To find which of 11 films that contain arsenic has an ionisation energy of 4.784 eV within 0.030 eV, candidates are calculated singly with r2SCAN in VASP 6.6.1.

Earlier calculations give the mean nearest-neighbour distance for every candidate, as listed below.

```
candidate          crystal structure    film  mean nearest-neighbour distance (Å)
In3As2P(100)                    Imm2   8.5 Å                               2.5657
In2AsP(11-20)                    R3m   4.2 Å                               2.5206
Al3AsP2(010)                    Imm2  11.8 Å                               2.3549
In3SbAsP(100)                   Imm2  10.9 Å                               2.6271
Al4SbAs3(010)                     Cm  10.3 Å                               2.4642
AlGa2Sb2As(11-20)               P3m1   4.2 Å                               2.5072
Tl3AsSe2S(010)                    Cm   4.8 Å                               2.5848
In3Sb2As(010)                   Imm2  20.3 Å                               2.7127
PdPtAs4(001)                  P2_1/c   6.0 Å                               2.4041
Ga2SbAs(11-20)                  P3m1   6.2 Å                               2.4880
Ga2InAsP2(010)                    Cm   8.0 Å                               2.3861
```

The choice among films that contain arsenic is guided by earlier results. Within films that contain arsenic, a larger mean nearest-neighbour distance mostly comes with a lower ionisation energy.

The first candidate is Al4SbAs3(010), with an ionisation energy of 5.432 eV. Since the value is above the target, In3Sb2As(010) is chosen for its larger mean nearest-neighbour distance of 2.7127 Å. Its result is 4.786 eV. The crystal matches the target of 4.784 eV. The search ends after two runs.